The goal is an electron affinity of 4.1 eV, within 0.1 eV, among 11 films with (11-20) faces. The candidates are calculated one by one with PBE in VASP. For each candidate, the band gap is known from earlier work, and the table below summarises it.

| candidate | crystal structure | film | band gap (eV) |
|---|---|---|---|
| Ga2In3As3P2(11-20) | R3m | 6.3 Å | 0.59 |
| Ga3InSb4(11-20) | R3m | 11.2 Å | 0.44 |
| Sc2SeC(11-20) | P3m1 | 3.8 Å | 1.00 |
| LaLuO3(11-20) | – | 8 Å, La at the surface | 2.80 |
| YScO3(11-20) | P3m1 | 5.3 Å | 2.72 |
| Al2InN3(11-20) | P3m1 | 8.1 Å | 1.03 |
| Ga2In2AsP3(11-20) | R3m | 6.1 Å | 0.56 |
| ZnSnN2(11-20) | R3m | 3.4 Å | 0.99 |
| CaCuP(11-20) | P6_3/mmc | 4.0 Å | 0.95 |
| ScAlN2(11-20) | P3m1 | 8.4 Å | 2.09 |
| CaZrPN(11-20) | R3m | 3.5 Å | 1.71 |

Since earlier results for films with (11-20) faces show that those with a larger band gap mostly have a smaller electron affinity, we let the band gap guide which candidate comes next.

Starting with YScO3(11-20), the electron affinity is 1.6 eV.

Because the result is too low, we choose ZnSnN2(11-20) next, whose band gap of 0.99 eV is smaller. Its value is 4.5 eV.

Fitting a straight line through the two most recent results gives a band gap of about 1.23 eV, and the nearest remaining candidate, Al2InN3(11-20) at 1.03 eV, yields 4.1 eV.

This is the crystal we were looking for, so the search ends here, after three runs.